For Hf2TaSi2 (P4/mbm), we vary the thickness of a film with (100) faces until the density of states near the Fermi level matches 0.746 states/eV per atom to within 0.010 states/eV per atom, calculated with PBEsol in the unnamed code. The accessible settings are restricted to 6.8, 10.2, 13.6 and 16.9 Å.

At 13.6 Å, the initial calculation yields 0.701 states/eV per atom.

With the result below the target and only one point available, a run at 10.2 Å tests the direction. It returns 0.749 states/eV per atom.

This value falls inside the tolerance, which concludes the search.